## How the strain along [100] under uniaxial stress sets the transverse strain of GdScO3 (Pnma)

For GdScO3 (Pnma), we look for the strain along [100] under uniaxial stress that brings the transverse strain to 1.0 %, allowing a tolerance of 0.1 %. Each run is a rigid-ion Morse calculation in LAMMPS 22 Jul 2025. Keep in mind that runs are possible at -3, -1.5, +1.5 and +3 % and at no other settings.

We start with -1.5 % and obtain 0.5 %.

The result is too low. Physics helps with the next choice here: a crystal that is stretched in one direction usually shrinks across it. Following this, we move to -3 %, which gives 1.0 %. With this, the target of 1.0 % is met within the tolerance, and we stop.